Runs with PBE in VASP determine at which pressure the lattice parameter c of ZrHf2TiO8 (Pmm2) comes to 10.316 Å, within 0.020 Å. Runs are possible only at the following settings: 0, 5, 10 and 15 GPa.

First run at 10 GPa: 10.199 Å.

So far the result is too low, and because pressure usually shortens the lattice parameters, the search moves to 0 GPa: 10.484 Å.

By a straight line through the last two runs, the target lies near 5.9 GPa. At 5 GPa, the nearest available setting, the result is 10.325 Å.

This is within the tolerance. The search is complete after three runs.